## A worked example: screening crystals that contain arsenic by mean nearest-neighbour distance

The task is to pick, from 12 crystals that contain arsenic, a crystal whose mean nearest-neighbour distance is 1.588 Å, give or take 0.030 Å. Each candidate is calculated in turn with r2SCAN+D3(BJ), using VASP.

We already know the mean atomic mass of every candidate. It is shown in the table below.

\begin{tabular}{lrr}
\hline
candidate & structure & mean atomic mass (u) \\
\hline
AlGaIn2As4 & Pmm2 & 78.25 \\
PtAs2 & P-3m1 & 114.97 \\
NbAlAs2Cl2 & P2/m & 56.77 \\
ZnHgAsI & P3m1 & 116.95 \\
Sb5As3Se12 & Pm & 89.06 \\
NbAlAs2Br2 & P2/m & 71.59 \\
B2AsN & C2 & 27.64 \\
BiAs3Te5Se & Cm & 115.07 \\
BAs & zinc blende & 42.87 \\
Ga2AsP & P-4m2 & 61.34 \\
ScIn2Bi2As & P-6m2 & 127.91 \\
InAs & zinc blende & 94.87 \\
\hline
\end{tabular}

Among crystals that contain arsenic, a higher mean atomic mass mostly goes together with a larger mean nearest-neighbour distance, as earlier results show. This gives us a useful hint for choosing the next candidate. Our first choice is ZnHgAsI, and the calculation gives 2.605 Å. To bring the value down, a crystal with a lower mean atomic mass is needed. B2AsN, with a mean atomic mass of 27.64 u, gives 1.587 Å. This lies close enough to 1.588 Å, so the search ends with this crystal after two runs.